**Selection of crystals that contain selenium by band gap**

Among 12 crystals that contain selenium, one is sought whose band gap equals 1.826 eV, to within 0.100 eV. Candidates are calculated one after another with mBJ, using VASP. Prior to these calculations, the structures were relaxed with PBEsol. The mean atomic mass of each candidate is already known and is listed in the following table.

```
candidate           mean atomic mass (u)
Cu2ZnSnSe4 (I-42m)                  78.4
ZnPbTeSe (P3m1)                    119.8
HfSe2 (P4_2/nmc)                   112.1
MgZn3SeS3 (R3m)                     49.4
Cs4H4Se3SO16 (P1)                   37.9
Mg4TeSe3 (Cm)                       57.7
Sn2SeS (R-3m)                       87.1
Ge6TeSe3S2 (P1)                     72.0
Zn2CdTeSe2 (P3m1)                   88.1
Zn3Hg2SeS4 (Imm2)                   80.5
Zn5TeSe3S (Imm2)                    72.3
SnPbSe2 (P4/mmm)                   121.0
```

For crystals that contain selenium, the band gap has been found in most cases to decrease as the mean atomic mass increases, which informs the selection of the next candidate. The first candidate is ZnPbTeSe, and its band gap comes out at 1.141 eV. Since the value falls short of the target, the search turns to a crystal with a lower mean atomic mass, namely HfSe2 (112.1 u). The result is 0.884 eV. Against the expectation from the rule of thumb, HfSe2 gives a value further from the target. The mean atomic mass is therefore not the sole factor, and the search proceeds. As the result is too low, Zn2CdTeSe2 is chosen next, its mean atomic mass of 88.1 u being lower. It produces 1.890 eV. This crystal is therefore the one sought, and the search concludes.